Question: at which pressure does the Debye temperature of TaC (rock salt) reach 589.32 K, within 0.70 K? Calculations with PBEsol in Quantum ESPRESSO 7.5 are used to answer it. Runs are available only at 0, 2.5, 5 and 7.5 GPa.

Run 1 was made at 7.5 GPa and gave 604.26 K.

Too high at the extreme setting means every candidate left lies on one side of it. The next run uses 2.5 GPa and returns 594.68 K.

Drawing a straight line through the last two results puts the target near -0.3 GPa. At 0 GPa, the nearest setting available, the result is 589.68 K.

That is within tolerance of the target, so the search stops here.